Here is how I searched 8 crystals of space group Pmma for a mean nearest-neighbour distance of 2.4818 Å, within 0.0400 Å. The runs used PBE in VASP, one candidate at a time. These are the known mean atomic masses of the candidates:

```
candidate,mean atomic mass (u)
Fe3Co2Rh,64.7
ZrTiGe2,71.1
HfSiO4,45.1
ZrSiO4,30.6
TiPd,77.1
Fe2NiCuPt4,126.8
AuP2I,96.5
TiSiO4,23.3
```

Among crystals of space group Pmma, a higher mean atomic mass mostly goes with a larger mean nearest-neighbour distance. That guides the choice here.

ZrTiGe2 came first, with a result of 2.7193 Å. Too high. Next was HfSiO4, with a lower mean atomic mass of 45.1 u. The result was 1.7277 Å. A straight line through the two latest results hits the target at a mean atomic mass of about 64.9 u. The best match left is Fe3Co2Rh, at 64.7 u, and it gave 2.4853 Å. The answer is Fe3Co2Rh, with 2.4853 Å. I needed three runs in total.